For RbLaS2 (R-3m), the biaxial strain in the (0001) plane is varied until the density comes within 0.010 g/cm³ of 4.086 g/cm³. All runs use WC in SIESTA. Only -2, -1, 0, +1 and +2 % can be used as settings.

The search starts at -1 %. The result there is 4.042 g/cm³.

The last result was too low. The choice of the next setting follows from the fact that stretching a crystal usually lowers its density. That setting is -2 %. It yields 4.093 g/cm³.

That is within the allowed distance from 4.086 g/cm³. The search is complete.

By interpolation, exactly 4.086 g/cm³ corresponds to about -1.86 %.